For GaBAsN (P3m1), the volume per atom is to be brought to 13.732 Å³, within 0.020 Å³, by choosing the pressure. Calculations with LDA in CP2K 2026.2 at different settings settle the question. Calculations are available only at 0, 0.5, 1 and 1.5 GPa, so the answer has to be chosen from among these settings.

Starting at 1.5 GPa, the result is 13.225 Å³. As the value we have is too low, we use the fact that pressure lowers the volume per atom to decide where to go next. This points to 0.5 GPa, for which the calculation gives 13.526 Å³. A straight line through the last two runs reaches the target at about −0.18 GPa. The nearest available setting is 0 GPa, which gives 13.719 Å³. This meets the target of 13.732 Å³ within the tolerance, which ends the search.